Among 15 single layers, which has an electron affinity of 2.75 eV, within 0.10 eV? To find out, we calculated the electron affinity of one candidate at a time with PBE in VASP. The table below gives the band gap for each candidate, as obtained in earlier calculations.

```
candidate      band gap (eV)
GaP                    1.212
Bi2As2TeSe3S2          0.334
Sn2TeSe                0.768
AlHSO                  3.618
Y2Te2S                 0.718
Pb2SO                  1.287
Mo3Se4S2               1.512
CrAlBr6                1.735
AlAs                   1.268
Zr2Hf2Se5S3            0.678
Bi4TeS5                1.043
AuI                    2.231
GeSn2Sb6Te12           0.643
Ge8Te5Se3              0.954
InCl                   2.786
```

In earlier results for single layers, the band gap and the electron affinity mostly move in opposite directions, so that a larger band gap goes with a smaller electron affinity. We use this to pick candidates.

Starting with GeSn2Sb6Te12, we obtain an electron affinity of 4.29 eV.

The value lies above the target. A crystal with a larger band gap is therefore next: CrAlBr6, whose band gap is 1.735 eV. It gives 4.79 eV.

With CrAlBr6, the result went the wrong way, which means the band gap is not all that counts. We nevertheless continue the search. Since the result is too high, we moved to a larger band gap and calculated AlHSO (3.618 eV), obtaining 2.11 eV.

A linear estimate from the last two results places the target near a band gap of 3.168 eV. The closest remaining candidate is InCl, at 2.786 eV, which gives 2.45 eV.

From the last two results, a straight line suggests a band gap of about 2.052 eV. The nearest candidate still available is AuI, with 2.231 eV, and its result is 2.80 eV.

That matches the target of 2.75 eV, so this is the crystal sought, found after five runs.